This search runs through 9 crystals that contain tungsten, one calculation at a time, until one has a minimum direct gap of 3.77 eV, within 0.10 eV. All calculations use rSCAN in GPAW. The crystal structures used here had been relaxed beforehand with a different method, r2SCAN. To guide the choice, the table below gives the mean atomic mass of each candidate, which is known in advance.

| candidate | structure | mean atomic mass (u) |
|---|---|---|
| ZrWO5 | Pm | 50.7 |
| WBi2O6 | Cmce | 77.5 |
| Mg3WO6 | R-3 | 35.3 |
| WSnO5 | Pm | 54.6 |
| Sr3WO6 | R-3 | 54.3 |
| Y2WO6 | Cmce | 50.8 |
| HfWO5 | Pm | 63.2 |
| Ca3WO6 | R-3 | 40.0 |
| Ba3WO6 | R-3 | 69.2 |

Previous results for crystals that contain tungsten point to a pattern. Those with a higher mean atomic mass tend to have a smaller minimum direct gap, and this pattern steers the search.

The first candidate is Ba3WO6, whose minimum direct gap comes out at 3.39 eV. This is too low, so the next candidate should have a lower mean atomic mass: HfWO5, with 63.2 u. It gives 0.99 eV. With HfWO5, the value went the wrong way despite the rule of thumb. Clearly the mean atomic mass is not the only factor, and the search continues. To bring the value up toward the target, we take Mg3WO6, with a lower mean atomic mass of 35.3 u. Its result is 3.78 eV. The value now falls within the accepted range around the target, so this is the crystal the search was after.